Using CHGNet 0.3.0 in the chgnet package, we look for the pressure at which LaRu3Si2 (P6/mmm) has a lattice parameter a of 5.60 Å, give or take 0.01 Å. Only the settings 0, 4, 8 and 12 GPa can be used for runs.

The first run, at 0 GPa, gives 5.69 Å. So far the result is too high, and pressure usually shortens the lattice parameters. The search therefore moves to 4 GPa, on the side that corrects this, and obtains 5.60 Å. That is close enough to 5.60 Å to fall within the tolerance, and the search stops after two runs.